Objective: a minimum optical phonon frequency of 115.14 cm⁻¹ ± 4.00 cm⁻¹ among 13 crystals of space group Cmm2 that contain silicon. Method: PET-OMat-S in UPET 0.3.1, one candidate per run. Earlier calculations give the following values of bulk modulus for the candidates.

```
candidate   bulk modulus (GPa)
WSiGe2O8                227.58
HfSiGe2O8               216.26
TaNbW2Si8               190.63
W2SiGeO8                223.95
Si5GePb2                 56.00
SiGe2SnO8               205.21
Si5Sn3                   60.22
Hf2SiGeO8               211.93
Ta2WMoSi8               191.03
Si5Sn2C                  81.14
Si3Ge2SnC2               92.85
Si5GeSn2                 65.53
Si5Sn2Pb                 56.64
```

Guiding rule, from earlier results for crystals of space group Cmm2 that contain silicon: the bulk modulus and the minimum optical phonon frequency mostly rise together, so a higher bulk modulus points to a higher minimum optical phonon frequency.

1. Starting with Hf2SiGeO8, the calculated minimum optical phonon frequency is 76.81 cm⁻¹.
2. Since the result is below target, WSiGe2O8 is chosen for its higher bulk modulus of 227.58 GPa. It gives 152.53 cm⁻¹.
3. The last two results, joined by a straight line, point to a bulk modulus of roughly 219.85 GPa. Next: HfSiGe2O8 (216.26 GPa), result 81.50 cm⁻¹.
4. A straight line through the last two results puts the target at a bulk modulus of about 221.62 GPa. Of the remaining candidates, W2SiGeO8 (223.95 GPa) is nearest. It gives 149.77 cm⁻¹.

Search closed without a match. From the results so far and the rule guiding the search, the wanted crystal should have a bulk modulus between 216.26 GPa and 223.95 GPa, yet none of the untried candidates falls in that range. The closest result was that of HfSiGe2O8, at 81.50 cm⁻¹.